At which biaxial strain in the (001) plane does the minimum direct gap of BaSrZrSnO6 (F-43m) come to 4.0 eV, within 0.1 eV? Calculations with PBEsol, performed in ABINIT 10.8.3, are used to answer this. Only the following settings can be evaluated: -0.8, 0, +0.8 and +1.6 %.

At 0 %, the initial run gives 4.3 eV. The value is too high, and one run alone does not indicate the direction of change. A second run at -0.8 % gives 4.4 eV. The last step went in the wrong direction, so the next run is made at +0.8 %, on the other side. It gives 4.2 eV. The change was in the correct direction but insufficient, so the search continues further to +1.6 %, where the value is 4.0 eV. This meets the tolerance, and the search is complete after four runs.

The following table records all runs described above, in chronological order.

```
strain (%)	minimum direct gap (eV)
0	4.3
-0.8	4.4
0.8	4.2
1.6	4.0
```